## Which of the crystals of three elements has the isotopically pure lattice thermal conductivity at 300 K we want?

Among 10 crystals of three elements, the aim is one with an isotopically pure lattice thermal conductivity at 300 K of 29 W/(m K), give or take 1 W/(m K). The isotopically pure lattice thermal conductivity at 300 K is calculated with PBEsol in VASP 6.6.1 for one candidate after another. Previous calculations supply the transverse speed of sound for all of the candidates, collected here.

| candidate | transverse speed of sound (km/s) |
|---|---|
| GaB2Sb3 (P3m1) | 2.735 |
| TiPtSn (half-Heusler) | 2.429 |
| KMgP (P4/nmm) | 3.183 |
| Ca2MgSe3 (P-3m1) | 2.956 |
| Al2InP3 (Imm2) | 3.515 |
| YPtSb (half-Heusler) | 2.342 |
| ZrHfO4 (I4_1/a) | 3.001 |
| SrCaS2 (P4/mmm) | 3.408 |
| CsZnSb (P-6m2) | 1.862 |
| GaAlP2 (P3m1) | 3.838 |

For crystals of three elements, earlier calculations suggest that the isotopically pure lattice thermal conductivity at 300 K is mostly higher when the transverse speed of sound is higher. The choice of candidates follows that trend. A calculation for CsZnSb opens the search and yields 2 W/(m K). To bring the value up, a crystal with a higher transverse speed of sound is chosen: Ca2MgSe3, at 2.956 km/s. It gives 7 W/(m K). Since the value is below the target, GaAlP2 follows, its transverse speed of sound of 3.838 km/s being higher. It returns 50 W/(m K). A linear estimate aims at a transverse speed of sound of about 3.407 km/s, and SrCaS2, at 3.408 km/s, is the nearest candidate remaining. It gives 11 W/(m K). By a linear estimate from the last two results, the target lies near a transverse speed of sound of 3.606 km/s. The closest remaining candidate is Al2InP3, at 3.515 km/s, which yields 29 W/(m K). This crystal fits, and the search ends here.